Zr3HfO8 (I-42m): finding the right biaxial strain in the (001) plane for a target mean nearest-neighbour distance

We want the mean nearest-neighbour distance of Zr3HfO8 (I-42m) at 2.035 Å, within 0.002 Å, and need the biaxial strain in the (001) plane that gets us there. Method: PBE, program: VASP 6.6.1. The available settings are limited to -3.6, -2.4, -1.2 and 0 %, and the answer must be sought among these.

We started at 0 % and got 2.072 Å. With the value too high and knowing that stretching a crystal usually moves its atoms apart, we step over to −1.2 %. That run gives 2.061 Å.

Drawing a straight line through the last two points puts the target near −4.0 %. So next is −3.6 %: 2.036 Å. Close enough to 2.035 Å, so we're done.